Which of 12 films with (0001) faces has a work function of 5.113 eV, to within 0.050 eV? To answer this, candidates are calculated one after another with PBEsol, using VASP.

The candidates and their mean nearest-neighbour distances, as known from earlier calculations, are summarised below.

```
candidate       crystal structure                     film  mean nearest-neighbour distance (Å)
Li2Ag(0001)                     –  15 Å, Ag at the surface                               2.8100
Ti6SnPb(0001)                   –  10 Å, Sn at the surface                               2.7819
CoNi3(0001)              P6_3/mmc                    4.0 Å                               2.3776
Ni(0001)                        –  12 Å, Ni at the surface                               2.4346
VSi2(0001)                 P6_222                    8.4 Å                               2.4631
Zn(0001)                      hcp                   16.8 Å                               2.6120
ZnGa2(0001)                     –   7 Å, Ga at the surface                               2.6120
Ru(0001)                        –  13 Å, Ru at the surface                               2.5842
Ag(0001)                      hcp                    4.7 Å                               2.8649
AlIn2Ni2(0001)                  –  10 Å, Al at the surface                               2.5122
Co3Mo(0001)              P6_3/mmc                    6.0 Å                               2.4414
CoIr2(0001)             CdI2 type                    6.4 Å                               2.5370
```

For films with (0001) faces, a larger mean nearest-neighbour distance has mostly been accompanied by a smaller work function in earlier results. This relation is used to direct the search.

The search started from Ag(0001), for which the calculated work function is 4.663 eV.

Since the value falls short of the target, the next candidate was chosen with a smaller mean nearest-neighbour distance. This is Ti6SnPb(0001), at 2.7819 Å, and the result was 4.306 eV.

Contrary to the guiding tendency, Ti6SnPb(0001) led away from the target, which suggests that factors other than mean nearest-neighbour distance play a part. Further candidates are examined below. As the value is too low, the search moved to a smaller mean nearest-neighbour distance, taking CoIr2(0001) (2.5370 Å). The outcome was 5.574 eV.

As the value is too high, the search moved to a larger mean nearest-neighbour distance, taking Zn(0001) (2.6120 Å). The outcome was 4.336 eV.

Joining the last two results by a straight line gives a mean nearest-neighbour distance of about 2.5649 Å for the target. Among those left, Ru(0001) (2.5842 Å) is nearest, and its result was 5.142 eV.

The result matches the target of 5.113 eV, so this is the crystal that was looked for.